**Finding the biaxial strain in the (001) plane that gives MnFeNi2 (Pmmm) a chosen in-plane stress**

The aim is to find the biaxial strain in the (001) plane at which MnFeNi2 (Pmmm) has an in-plane stress of -9.358 GPa, to within 0.800 GPa. Each trial setting is calculated with PBEsol using VASP 6.6.1. Runs are available at -2, -1, +1 and +2 % and at no other settings.

We begin at +2 % and obtain 7.906 GPa. The value obtained so far is too high. Since more stretching needs more tensile stress, the next run uses +1 %, which gives 4.100 GPa. From the last two results, a linear estimate places the target at roughly -2.5 %. The run at -2 %, the nearest available setting, yields -8.969 GPa. This is within the tolerance, so the search is complete.

Each of the runs above appears in the table below, in the order it was made.

```
strain (%),in-plane stress (GPa)
2,7.906
1,4.100
-2,-8.969
```